Selecting from crystals that contain nitrogen by band gap

Among 9 crystals that contain nitrogen, we look for a band gap of 0.4 eV, to within 0.1 eV, running WC in GPAW for one candidate after another. From earlier calculations, each candidate has a known mean nearest-neighbour distance:

```
candidate    structure  mean nearest-neighbour distance (Å)
AlN           wurtzite                                 1.89
AlN        zinc blende                                 1.90
NaCSN              R3m                                 1.64
GaSiCN            P3m1                                 1.86
ScAlN2            R-3m                                 2.11
HfSiN2          P4/mmm                                 2.22
ScN           P6_3/mmc                                 2.13
Lu3InN           Pm-3m                                 2.50
Al3InN4           Pmmm                                 2.06
```

Guiding the choice is a trend from earlier results for crystals that contain nitrogen: those with a larger mean nearest-neighbour distance mostly have a smaller band gap.

Starting with GaSiCN gives 2.8 eV. That is too high, so a crystal with a larger mean nearest-neighbour distance is next: HfSiN2, whose mean nearest-neighbour distance is 2.22 Å. It gives 0.0 eV. Drawing a straight line through the last two points suggests a mean nearest-neighbour distance of roughly 2.17 Å, so ScN (2.13 Å) is next. It gives 0.3 eV. That matches the target of 0.4 eV, so this is the crystal the search was looking for. Total: three runs.